# Matching a wanted bulk modulus within crystals that contain oxygen

The aim is to find, among 11 crystals that contain oxygen, a crystal with a bulk modulus of 161.0 GPa, accepted within 3.0 GPa. Each candidate is calculated separately with MACE-MPA-0, using MACE. Earlier calculations provide the formation energy for every candidate, as shown in the following table.

```json
[
  {"candidate": "Li2ZnO2 (P2_1/c)", "formation energy (eV/atom)": -1.705},
  {"candidate": "Sr3HfSnO7 (I4mm)", "formation energy (eV/atom)": -2.936},
  {"candidate": "CaCd5O6 (P-62m)", "formation energy (eV/atom)": -1.468},
  {"candidate": "Hf2Si2SO7 (Cm)", "formation energy (eV/atom)": -2.947},
  {"candidate": "BaSrHfTiO6 (I-4)", "formation energy (eV/atom)": -3.383},
  {"candidate": "GaInAg2O4 (P-6m2)", "formation energy (eV/atom)": -1.240},
  {"candidate": "ScNb2AlO8 (Cm)", "formation energy (eV/atom)": -3.049},
  {"candidate": "Zr6CO (P312)", "formation energy (eV/atom)": -0.925},
  {"candidate": "KSrZrNbO6 (P4_2/mmc)", "formation energy (eV/atom)": -2.986},
  {"candidate": "YScSi2O7 (C2/c)", "formation energy (eV/atom)": -3.346},
  {"candidate": "Sc3Ga4InO12 (C2/m)", "formation energy (eV/atom)": -2.595}
]
```

Earlier results for crystals that contain oxygen show that those with a higher formation energy mostly have a lower bulk modulus. The next candidate is chosen with this in mind.

Starting with Hf2Si2SO7, the calculated bulk modulus is 111.5 GPa. To bring the value up, the next candidate should have a lower formation energy. The choice is BaSrHfTiO6, at -3.383 eV/atom, which gives 160.3 GPa. This crystal is the one that was looked for, so the search ends here.